Which of 15 crystals that contain aluminium has a density of 2.924 g/cm³, to within 0.200 g/cm³? The density is obtained candidate by candidate from PBEsol calculations in GPAW. The following table gives the known mean atomic mass of every candidate.

| candidate | mean atomic mass (u) |
|---|---|
| Ti3Nb3Al2C4 (P3m1) | 44 |
| AlMo (P3m1) | 61 |
| AlGa3In2As6 (P31m) | 76 |
| TaAl3 (I4/mmm) | 65 |
| Al2B4P5N (C222) | 22 |
| AlNi3 (Cu3Au type) | 51 |
| AlFe (P2_13) | 41 |
| TiAlMoC (P-6m2) | 46 |
| Al4CuAg (Cmme) | 47 |
| Al3Ga3In2As8 (C2) | 70 |
| ZnAl (Cm) | 46 |
| Ta3Al4Ni2 (C222) | 85 |
| Li2AlGaC2 (P-4m2) | 22 |
| ZrHfAl2Fe2 (P-62m) | 73 |
| YSc4AlN6 (Cm) | 32 |

Among crystals that contain aluminium, a higher mean atomic mass has in earlier results mostly gone together with a higher density, and the selection follows this relation.

1. The first candidate is ZrHfAl2Fe2, with a density of 7.902 g/cm³.
2. The value lies above the target. The search therefore moves to Al2B4P5N, with a lower mean atomic mass of 22 u, and obtains 2.860 g/cm³.

This crystal thus meets the target of 2.924 g/cm³ within the tolerance and ends the search after two runs.